# Adjustment of pressure to reach the required minimum direct gap of LuYGa2O6 (I-42m)

The objective was a minimum direct gap of 3.70 eV (tolerance 0.01 eV) for LuYGa2O6 (I-42m), adjusted through the pressure. Runs were done in CP2K with PBE. No runs could be made outside the settings 0, 2.5, 5, 7.5 and 10 GPa.

The search started at 0 GPa, which gave 3.72 eV. The initial setting was at one end of the range, and the result was too high. All remaining candidates lay on one side of it. The next run used 5 GPa and gave 3.67 eV. By linear estimate from the two latest runs, the target lay near 2.0 GPa. The next run used 2.5 GPa and gave 3.69 eV. This satisfied the target value, 3.70 eV, within the tolerance. The search was stopped after three runs.

A complete log of the runs, in order of execution, follows.

| pressure (GPa) | minimum direct gap (eV) |
|---|---|
| 0 | 3.72 |
| 5 | 3.67 |
| 2.5 | 3.69 |